### The density of crystals that contain oxygen and the selection of a candidate

Calculations with PET-OMAD-S in UPET are used, one candidate at a time, to find which of 14 crystals that contain oxygen has a density of 4.4 g/cm³ to within 0.2 g/cm³. The mean atomic mass is already known for every candidate and is listed below.

| candidate | structure | mean atomic mass (u) |
|---|---|---|
| ReMoO6 | P4/mmm | 47 |
| HfSnPb2O6 | P4mm | 81 |
| TiSiO4 | P-6m2 | 23 |
| NbWO4 | I-4m2 | 57 |
| TiO2 | rutile | 27 |
| Na2MoSnO6 | R-3 | 36 |
| Hf3SiO8 | Pmmm | 58 |
| TiGe3O8 | Immm | 33 |
| NbGeO4 | I-4m2 | 38 |
| In6TeO12 | R-3 | 53 |
| InCuW2O8 | C2/c | 56 |
| Mg2GeSe2O2 | Cm | 44 |
| MgZnO2 | C2/m | 30 |
| In2O3 | R-3c | 56 |

Earlier results for crystals that contain oxygen show that those with a higher mean atomic mass mostly have a higher density. This guides the choice among the candidates.

First, Na2MoSnO6 is calculated, giving a density of 5.0 g/cm³. Since the value is too high, a crystal with a lower mean atomic mass is chosen next. This is TiGe3O8, with 33 u, and it gives 5.6 g/cm³. Contrary to expectation, the value for TiGe3O8 moves away from the target. Clearly mean atomic mass is not the only factor, and the search continues. With the value too high, TiSiO4 follows, having a lower mean atomic mass of 23 u. It gives 1.9 g/cm³. According to a linear estimate from the last two results, the target lies at a mean atomic mass of about 30 u. Among those left, MgZnO2 is nearest (30 u) and gives 5.3 g/cm³. A straight line through the last two results puts the target at a mean atomic mass of about 28 u. Of the candidates left, TiO2 comes nearest at 27 u, and it gives 4.3 g/cm³. This crystal is therefore the one that was sought.